This memo tracks a search: for AlP (wurtzite), what biaxial strain in the (0001) plane brings the maximum zone-centre phonon frequency without LO shift to 392.62 cm⁻¹ within 0.90 cm⁻¹? Each run uses MACE-MPA-0 in MACE 0.3.16. Keep in mind that the calculations can only be done at -1, 0, +1 and +2 %.

Our first run is at −1 %. It comes out at 405.29 cm⁻¹. Run one was already at the end of the range, and the value was too high. That leaves one direction to go, so the next run used 0 %. Result: 397.40 cm⁻¹. A linear estimate from the last two points puts the target near +0.6 %, so we run the closest setting, +1 %, and get 392.67 cm⁻¹. Close enough to the target of 392.62 cm⁻¹, so we are done after three runs.